This section searches 13 crystals that contain zinc for a bulk modulus of 134 GPa, with a tolerance of 4 GPa. Each candidate is calculated in turn with WC using SIESTA.

Earlier calculations provide the formation energy for all candidates. These values are collected below.

| candidate | formation energy (eV/atom) |
|---|---|
| MgZn2CdSe4 (P-42m) | −0.75 |
| ZnCu2SiS4 (I-4) | −0.66 |
| Zn6Te3Se2S (P31m) | −0.45 |
| ZnPbS2 (R-3m) | −0.66 |
| ZnHgS2 (P6_3mc) | −0.53 |
| Y2ZnRh (P4/mmm) | −0.60 |
| ZnSnS2 (R-3m) | −0.62 |
| ZnCdO2 (Pmc2_1) | −1.37 |
| MgZn2CdO4 (I-42m) | −1.67 |
| TiZn2PbO6 (R3) | −1.91 |
| ZnCdSn2Sb4 (I-4) | 0.05 |
| Zn3Au (P-6m2) | −0.08 |
| Zn2AsI (R3m) | −0.24 |

Among crystals that contain zinc, a higher formation energy mostly goes with a smaller value of bulk modulus, according to earlier results. The search makes use of this.

1. First, Y2ZnRh is calculated, giving a bulk modulus of 89 GPa.
2. Too low a value calls for a lower formation energy, so ZnCdO2 (−1.37 eV/atom) follows. It gives 136 GPa.

With this result the search for a crystal matching 134 GPa is complete.